## Finding a crystal with a given minimum direct gap among crystals of space group Cmcm that contain oxygen

Using VASP with SCAN, the minimum direct gap was computed candidate by candidate to find which of 9 crystals of space group Cmcm that contain oxygen comes to 4.1 eV within 0.2 eV. Before these calculations, the structures had been relaxed with PBEsol.

The table that follows gives the mean atomic mass of each candidate, known in advance.

\begin{tabular}{lr}
\hline
candidate & mean atomic mass (u) \\
\hline
MgSn2O5 & 42.71 \\
MgAl2O4 & 20.32 \\
MgSO4 & 20.06 \\
MgHf2O5 & 57.66 \\
LiH2ClO & 12.08 \\
NaIO2F2 & 36.65 \\
Cs2PbO3 & 86.84 \\
CaSO4 & 22.69 \\
AgH2ClO & 32.27 \\
\hline
\end{tabular}

In earlier results for crystals of space group Cmcm that contain oxygen, a higher mean atomic mass usually came with a smaller minimum direct gap. Candidates were selected with this in mind.

Calculation starts with MgSn2O5, which gives 2.6 eV. Since the value falls short, a candidate with a lower mean atomic mass comes next. That is CaSO4 (22.69 u), which gives 7.3 eV. The linear estimate based on the last two results is a mean atomic mass of about 36.32 u. Of the candidates not yet calculated, NaIO2F2 (36.65 u) lies nearest and yields 4.7 eV. Based on the results so far and the rule guiding the search, the sought crystal should have a mean atomic mass between 36.65 u and 42.71 u. None of the untried candidates falls in this interval, so the search ended without a match after three runs. The closest result was that of NaIO2F2, at 4.7 eV.